# Matching a target lattice parameter c in Mg5Al3 (Amm2) by varying the share of Al replaced by Zn

The target is a lattice parameter c of 10.168 Å for Mg5Al3 (Amm2), to within 0.010 Å. Runs with r2SCAN in the unnamed plane-wave code at different values of the share of Al replaced by Zn are used to locate it. We were able to run the calculations at 0, 33.3, 66.7 and 100 %, and at no other settings.

Starting at 0 %, we obtain 10.491 Å.

With the first run at the extreme setting and its value too high, there is no room to move outward. The search proceeds with 33.3 % and obtains 10.337 Å.

A straight line through the last two runs reaches the target at about 70 %. The nearest available setting is 66.7 %, which gives 10.191 Å.

The direction was right and the step too short. A run further on, at 100 %, gives 10.165 Å.

This is within the tolerance, and the search ends with four runs in total.